## Screening crystals that contain hafnium by formation energy

Which of these 12 crystals that contain hafnium has a formation energy of -1.196 eV/atom, to within 0.090 eV/atom? We find out by calculating candidates one after another with SOGGA in VASP 6.6.1.

We already have the volume per atom of every candidate from earlier calculations. The table sums it up.

<table>
<tr><th>candidate</th><th>structure</th><th>volume per atom (Å³)</th></tr>
<tr><td>HfSe</td><td>NiAs type</td><td>18.416</td></tr>
<tr><td>ZrHfSiGeO8</td><td>I-4m2</td><td>11.168</td></tr>
<tr><td>Hf3AlN2</td><td>Immm</td><td>14.390</td></tr>
<tr><td>Ca3ZrHf2N6</td><td>C2/m</td><td>12.756</td></tr>
<tr><td>Hf3GaN2</td><td>Immm</td><td>13.857</td></tr>
<tr><td>Ca3Zr2HfN6</td><td>C2/m</td><td>12.852</td></tr>
<tr><td>Hf5TiSi4</td><td>P4/m</td><td>17.085</td></tr>
<tr><td>HfTiCN</td><td>P4mm</td><td>10.755</td></tr>
<tr><td>Hf2SiGeO8</td><td>I-4m2</td><td>11.054</td></tr>
<tr><td>ScHfSn</td><td>P4/nmm</td><td>22.474</td></tr>
<tr><td>ScHfSb</td><td>P4/nmm</td><td>21.992</td></tr>
<tr><td>HfSi3O8</td><td>Immm</td><td>9.000</td></tr>
</table>

The choice is guided by earlier results for crystals that contain hafnium, where a larger volume per atom usually came with a higher formation energy. First up is Ca3ZrHf2N6, with a formation energy of -1.706 eV/atom. We fell short, so the next pick has a larger volume per atom. That is Hf3GaN2, with 13.857 Å³, giving -1.156 eV/atom. The search is done, since this crystal is the match. Total: two runs.